The question here concerns KZnF3 (cubic perovskite): what uniaxial strain along z brings its minimum direct gap to 5.62 eV, give or take 0.01 eV? Calculations with PBEsol, carried out in the unnamed code, provide the answer. Runs can be made at -3, -2.4, -1.8, -1.2, -0.6 and 0 %, but not at values in between or beyond these.

We begin at 0 %, where the calculation yields 5.52 eV.

The first run already used a setting at one end of the available range, and its value came out too low. Only settings on one side of it are therefore left to try, so the search moves on to -1.2 %, which gives 5.62 eV.

The result is close enough to the target value of 5.62 eV to fall within the tolerance, and the search is complete after two runs.